Which of 14 crystals that contain lutetium has a band gap of 2.000 eV, within 0.200 eV? Candidates are calculated one at a time with r2SCAN in VASP.

The table below lists the volume per atom of each candidate, taken from earlier calculations.

| candidate | volume per atom (Å³) |
|---|---|
| LuYTaNbO8 (P2) | 12.07 |
| LuTlSe2 (R-3m) | 28.09 |
| LuScTa2O8 (P2) | 12.01 |
| LuScAlInO6 (R3) | 11.53 |
| LaLu4Sc3S12 (Pm) | 22.19 |
| LaLuRu6Si4 (P6/mmm) | 16.20 |
| LaLuSc2O6 (Pm) | 13.01 |
| Lu2O3 (R3m) | 14.32 |
| LuY2ScO6 (I-42m) | 14.06 |
| LaLuSn6 (P4/mmm) | 26.35 |
| LuYSc2O6 (R32) | 12.42 |
| LuMg2TaO6 (P4/mmm) | 13.51 |
| LuTaO4 (Cmmm) | 12.64 |
| LaLuSe3 (C2/m) | 28.49 |

For crystals that contain lutetium, earlier results indicate that the band gap is mostly smaller when the volume per atom is larger. This rule guided the next choice. LuYTaNbO8 is calculated first. Its band gap is 4.013 eV. The value exceeds the target. Next is LaLu4Sc3S12, whose volume per atom is larger, at 22.19 Å³. The result is 2.050 eV. Since the result agrees with 2.000 eV, this crystal is the one that was looked for.